# The density across crystals that contain nitrogen: a search for a set value

Which of 13 crystals that contain nitrogen has a density of 4.2 g/cm³, within 0.2 g/cm³, is determined by calculating the density of one candidate at a time with MACE-MPA-0 in MACE.

The candidates and their known mean atomic mass are listed below.

```
candidate	structure	mean atomic mass (u)
ScGa4BN6	P3m1	35
Zr3HfN4	P4/mmm	64
In3BN4	P-43m	51
ZrHf4N5	Immm	88
Ga2In2AsN3	Pmm2	61
HfTiN2	P-3m1	64
CrN	WC type	33
GaIn3As2N2	P-4m2	74
NbMo7N8	P3m1	55
Sc4AlN5	R-3m	28
ZrNbWN3	I4mm	68
ScAlN2	Pna2_1	25
Si3Ge3N8	R3	30
```

For crystals that contain nitrogen, earlier results indicate that the density is mostly higher where the mean atomic mass is higher. This trend is used to select the next candidate.

Starting with NbMo7N8, the calculated density is 9.0 g/cm³. With the value too high, the next choice is ScAlN2, whose mean atomic mass of 25 u is lower. The calculation gives 3.4 g/cm³. With the value too low, the next choice is Si3Ge3N8, whose mean atomic mass of 30 u is higher. The calculation gives 4.6 g/cm³. A linear estimate from the last two results puts the target near a mean atomic mass of 28 u. The nearest remaining candidate is Sc4AlN5 (28 u), which yields 4.2 g/cm³. This lies within the tolerance, which identifies this crystal as the one sought.